To find the pressure at which LaNb2AgO7 (I-4m2) attains a band gap of 0.55 eV, within 0.03 eV, we performed a series of PBE calculations with VASP 6.6.1. Prior to these calculations, the crystal structures were relaxed with PBEsol. Since runs are possible only at 0, 2.5, 5, 7.5 and 10 GPa, the answer is restricted to these values.

The first calculation, at 2.5 GPa, gives 0.70 eV. The result lies above the target. Because one run alone does not indicate the direction of change, we carried out a second calculation at 5 GPa, which yields 0.53 eV.

This value lies within the tolerance, so the search was complete after two runs. Interpolation between the existing runs indicates that exactly 0.55 eV corresponds to a setting of about 4.71 GPa.